**Finding the pressure at which CsCl (rock salt) reaches a set volume per atom**

Using PET-OMat-S in UPET 0.3.1, runs at several settings of pressure are made until the volume per atom of CsCl (rock salt) lies within 0.50 Å³ of 36.47 Å³. Results can be obtained for 0, 2, 4 and 6 GPa, and for no other settings.

To begin, 0 GPa is tried, giving 44.39 Å³.

Next step: 2 GPa, chosen because the value is too high and pressure lowers the volume per atom. This run gives 39.32 Å³.

A straight line through the last two runs reaches the target at about 3.1 GPa. The nearest available setting is 4 GPa, which gives 36.41 Å³.

The run at 4 GPa gives 36.41 Å³ and so meets the target. The search needed three runs.

The table below collects every run from the steps above, in the order they were carried out.

```
pressure (GPa)	volume per atom (Å³)
0	44.39
2	39.32
4	36.41
```